Calculations with PBEsol in the unnamed code determine at which pressure the band gap of Li2Te (antifluorite) comes to 2.258 eV within 0.010 eV. The available settings are limited to 0, 2, 4 and 6 GPa.

The first run, at 0 GPa, gives 2.347 eV. Because the first run already sits at the end of the available range and its result is too high, the search continues on the one remaining side with 2 GPa, which yields 2.256 eV.

This satisfies the tolerance, and the search concludes. Interpolation between the runs gives about 1.96 GPa as the setting for exactly 2.258 eV.